The aim was to find the biaxial strain in the (11-20) plane at which the density of Mg3HgSe2S2 (P3m1) came to 4.019 g/cm³, within 0.007 g/cm³. The runs used MACE-MPA-0 in MACE 0.3.16. Only a fixed set of settings was available for the simulations: -3, -2, -1 and 0 %.

Starting at −3 %, the calculation returned 4.040 g/cm³.

With the current value too high, the search drew on a basic fact: stretching a crystal usually lowers its density. Following it, the next run was made at −1 % and gave 3.966 g/cm³.

A linear estimate from the last two runs put the target near −2.4 %, so the run was made at −2 %, the closest setting available. It gave 4.004 g/cm³.

The search ended without a match. Between −3 % and −2 %, adjacent in the list of settings, the result passed through 4.019 g/cm³, but neither run was close enough. The nearer result belonged to −2 %, at 4.004 g/cm³. Drawing a straight line between the two suggested the target would be reached at roughly −2.4 %.